Target: a work function of 4.843 eV for HfTaSe4 (single layer), give or take 0.005 eV. The setting to find is the biaxial strain in its plane. Calculations are done with PBE in the unnamed code. The available settings are -3, -1.5, 0, +1.5 and +3 %. There are no runs at any other setting.

Starting point: 0 %, which gives 4.822 eV. +3 % next, since the result is too low and a single run shows no direction. It gives 4.867 eV. Draw a straight line through the last two points: it hits the target near +1.4 %. We take +1.5 %, the closest setting, and get 4.845 eV. Inside the tolerance. The search finishes after three runs.